The mean nearest-neighbour distance of AlGa4SbAs4 (Imm2) was to be brought to 2.490 Å, within 0.001 Å, by choosing the strain along [001] under uniaxial stress. Each run used PBEsol in SIESTA 5.4.2. Runs were possible only at -3.6, -2.4, -1.2 and 0 %.

The search started at 0 %, which gave 2.499 Å.

It is known that stretching a crystal usually moves its atoms apart. Because the current value was too high, -1.2 % was chosen next. It gave 2.496 Å.

The last two results, joined by a straight line, pointed to about -3.6 %. The nearest setting was -3.6 %, which gave 2.490 Å.

The result fell inside the tolerance, so no further runs were made. The search took three runs.